# Finding the biaxial strain in the (001) plane that gives GaAs (zinc blende) the wanted volume per atom

The question here is at which biaxial strain in the (001) plane the volume per atom of GaAs (zinc blende) reaches 23.224 Å³, within 0.050 Å³. I answer it with calculations using bond-order in LAMMPS. The calculations can be set up at -2, -1, 0, +1 and +2 %, and at no other settings.

The run at 0 % comes out at 22.714 Å³. So far the result is too low. It is known that stretching a crystal usually gives it more volume. That points to +1 % as the next setting, and it gives 22.960 Å³. Linearly, the last two runs point to about +2.1 %. The run at +2 %, as close as the settings allow, gives 23.203 Å³. This meets the target of 23.224 Å³ within the tolerance, which ends the search.